To identify which of 15 crystals that contain copper reaches a formation energy of -1.2776 eV/atom, within 0.0600 eV/atom, the candidates are calculated in turn with r2SCAN in VASP.

The mean nearest-neighbour distance of each candidate is known from earlier calculations and is listed below.

```
candidate      structure  mean nearest-neighbour distance (Å)
LuAl8Cu4          I4/mmm                                 2.61
InCuSn2O6           Amm2                                 2.02
LaCuTeO           P4/nmm                                 2.52
Al12CuAgIr2         P3m1                                 2.53
Cu2PbO2             C2/c                                 1.94
MgCu3O4            Pm-3m                                 2.10
Ni4Cu5Pt          P4/mmm                                 2.45
Cu3PTe4            I-42m                                 2.54
CuPbSe2           P4/mmm                                 2.79
CuF          zinc blende                                 2.07
CuAu5Sn6             R-3                                 2.75
Al5NiCu               Cm                                 2.53
InTlCu2Se4        P222_1                                 2.48
Cu6AsPO8             P23                                 1.82
CaCu2O2         I4_1/amd                                 1.93
```

Earlier results for crystals that contain copper show that a larger mean nearest-neighbour distance mostly goes with a higher formation energy. This is used to guide the choice.

The first candidate is Cu3PTe4, for which a formation energy of -0.0440 eV/atom is obtained.

Too high a value is obtained, so the search moves to a smaller mean nearest-neighbour distance. For CaCu2O2, with 1.93 Å, the result is -1.5629 eV/atom.

With a straight line through the last two results, the target is placed at a mean nearest-neighbour distance of about 2.04 Å. Of the candidates left, InCuSn2O6 is nearest, at 2.02 Å, and the result is -1.2374 eV/atom.

This crystal is therefore the one sought, and the search is ended.